**Locating the pressure at which AlAgSeO (Pmm2) attains a prescribed density**

We ask what pressure brings the density of AlAgSeO (Pmm2) to 4.194 g/cm³, allowing a deviation of 0.030 g/cm³. The answer is sought through calculations with PBE+D3(BJ) in VASP. It should be kept in mind that the available settings are restricted to 0, 0.5, 1, 1.5 and 2 GPa, and no calculation can be performed between or beyond them.

The first run, at 0 GPa, gives 4.004 g/cm³. It is known that pressure raises the density. With the current value too low, this fixes the side on which the search must continue, and the run with 0.5 GPa returned 4.100 g/cm³. A linear estimate from the last two results places the target at about 0.99 GPa, so the next run is made at 1 GPa, the closest setting available, and gives 4.178 g/cm³. The value is within the tolerance, so the search stops at this point.